Which of 8 crystals of space group C222 has a maximum zone-centre phonon frequency without LO shift of 784.57 cm⁻¹, to within 20.00 cm⁻¹? We calculate the maximum zone-centre phonon frequency without LO shift with PET-OMat-S in UPET, one candidate at a time.

From earlier calculations, the candidates have these values of volume per atom:

| candidate | volume per atom (Å³) |
|---|---|
| ZrTaV2Si8 | 14.299 |
| Hf3WO8 | 14.072 |
| Zr2CrSi6 | 15.085 |
| ZnPtSn8 | 25.606 |
| ZrTaW2Si8 | 14.574 |
| Zr3HfO8 | 14.480 |
| Ga6AsP5 | 21.324 |
| In8AuSb | 27.689 |

For crystals of space group C222, previous results suggest that the maximum zone-centre phonon frequency without LO shift is mostly lower where the volume per atom is larger. The choice is guided by this.

We start with In8AuSb, whose maximum zone-centre phonon frequency without LO shift comes out as 121.82 cm⁻¹. Too low. The next candidate, Hf3WO8, has a smaller volume per atom (14.072 Å³) and gives 792.25 cm⁻¹. This is the crystal we were looking for, and the search ends here.